I searched for the pressure at which the lattice parameter a of Hf3BC2 (I4/mmm) is 3.2467 Å, give or take 0.0040 Å, using PET-OMAD-S in UPET 0.3.1. Only 0, 4, 8, 12 and 16 GPa are available as settings for these runs.

The first run, at 0 GPa, gave 3.3034 Å. With the current value too high, and given that pressure usually shortens the lattice parameters, the sensible next step was 4 GPa. It produced 3.2837 Å. A linear estimate from the last two runs gives about 11.5 GPa. Running at 12 GPa, the nearest setting available, gave 3.2448 Å. That was close enough, so the search ended after three runs.